### A crystal with a chosen Young's modulus from among crystals that contain carbon

Using UPET with PET-OMat-S, we calculate the Young's modulus of 11 crystals that contain carbon, one at a time, until one reaches 365.54 GPa within 10.00 GPa. Earlier calculations give the formation energy of each candidate, listed below.

| candidate | formation energy (eV/atom) |
|---|---|
| LaGdB8C4 (I4/mmm) | 0.002 |
| ZrHf2CN2 (C2/m) | -1.584 |
| GePb4C3 (P-4m2) | 1.205 |
| ZrCrCN (R3m) | -0.723 |
| Ti2NbCN2 (I4/mmm) | -1.304 |
| ZrTiInC (P-6m2) | -0.690 |
| Ge2PbC3 (P3m1) | 0.859 |
| Ge2Sn3C (Imm2) | 0.379 |
| TaNb3C4 (R-3m) | -0.553 |
| Ti2VCN2 (Immm) | -1.281 |
| Hf6C5 (C2/m) | -0.980 |

Earlier results for crystals that contain carbon show that those with a higher formation energy mostly have a lower Young's modulus, which guides our choice among them.

1. Starting with Ti2NbCN2, we obtain a Young's modulus of 387.60 GPa.
2. The result is above the target. Next is Ti2VCN2, with a higher formation energy of -1.281 eV/atom, giving 421.26 GPa.
3. The result for Ti2VCN2 moved away from the target, against the rule of thumb, so the formation energy is not all that counts. We continue the search. To bring the value down, the search moves to a higher formation energy and takes ZrCrCN (-0.723 eV/atom), which gives 337.34 GPa.
4. A linear estimate from the last two points suggests a formation energy near -0.911 eV/atom. Of those left, Hf6C5, at -0.980 eV/atom, comes closest and yields 362.78 GPa.

With this result the crystal meets the target of 365.54 GPa, and we stop after four runs.